# Candidates from crystals that contain arsenic with a prescribed cohesive energy

The aim of this search is to identify, among 10 crystals that contain arsenic, one whose cohesive energy equals 5.1 eV/atom to within 0.1 eV/atom. Each candidate was calculated individually with the unnamed plane-wave code at the AFQMC level. All calculations used structures that had been relaxed beforehand with r2SCAN. Known values of mean atomic mass for the candidates are collected in the table below.

```
candidate,mean atomic mass (u)
GaAs (zinc blende),72.32
Li9SbAs2 (Immm),27.84
MgAs2O6 (C2/m),30.02
GaAs (wurtzite),72.32
B4AsP3 (Cm),26.39
AlInAsP (P3m1),61.92
BeAl2SiAs4 (I-42m),48.84
CaBiAsO6 (P312),46.66
Al2In2As3P (Amm2),67.42
Al6AsN5 (P31m),25.57
```

Previous results for crystals that contain arsenic show a general tendency for the cohesive energy to be lower when the mean atomic mass is higher, and candidates were chosen with this in mind.

Starting with Al2In2As3P, the calculated cohesive energy is 3.6 eV/atom. Since the result is too low, a candidate with a lower mean atomic mass was selected, namely MgAs2O6 (30.02 u), which gives 4.3 eV/atom. Being below the target, this result points to a lower mean atomic mass. Al6AsN5, with 25.57 u, was therefore calculated next and gives 5.4 eV/atom. A straight line through the last two results puts the target at a mean atomic mass of about 26.78 u. Of the remaining candidates, B4AsP3 comes closest (26.39 u), and it gives 5.1 eV/atom. This crystal is therefore the one sought, and the search ends here.